The aim is to find the strain along [001] under uniaxial stress at which Ba2LaCu3O7 (Pmmm) has a volume per atom of 13.68 Å³ to within 0.02 Å³. Each run is a PBEsol calculation in SIESTA. No settings other than 0, +1, +2 and +3 % can be run.

A first calculation at +3 % returns 13.78 Å³. The search moves to +1 %, because the value is too high and stretching a crystal usually gives it more volume. The result there is 13.63 Å³. A straight line through the last two runs reaches the target at about +1.7 %. The nearest available setting is +2 %, which gives 13.71 Å³. Neither +1 % nor +2 % gives a result within the tolerance, although the target of 13.68 Å³ lies between them and no setting exists in between. The best is +2 %, with 13.71 Å³. A straight line through both results meets the target at roughly +1.6 %.